For Ge2CSO (Cc), the biaxial strain in the (001) plane that gives a mean nearest-neighbour distance of 1.9130 Å, within 0.0005 Å, is sought here with MACE-MPA-0 in MACE. The accessible settings are limited to -1.5, -0.75, 0, +0.75 and +1.5 %, and no intermediate values can be run.

The first run, at -0.75 %, gives 1.9149 Å. At this stage the value is too high. Given that stretching a crystal usually moves its atoms apart, -1.5 % is the setting to try next, and it gives 1.9128 Å. Here the result falls within the tolerance, which concludes the search. An interpolation between the runs places exactly 1.9130 Å at about -1.429 %.